**Finding the right share of P replaced by As for a chosen lattice parameter b in TaNbP2 (Cm)**

The task is to find the share of P replaced by As at which TaNbP2 (Cm) has a lattice parameter b of 3.323 Å, within 0.005 Å, using PBEsol calculations in VASP 6.6.1. Here the choice is restricted: a run can be set up at 0, 16.7, 50, 83.3 and 100 %, but nowhere else.

To begin with, a calculation at 0 % yields 3.309 Å. A shortfall at the very edge of the range tells us where not to look. The search therefore continues on the one remaining side with 16.7 %, which returns 3.322 Å. That meets the target within the tolerance, so no further runs are needed.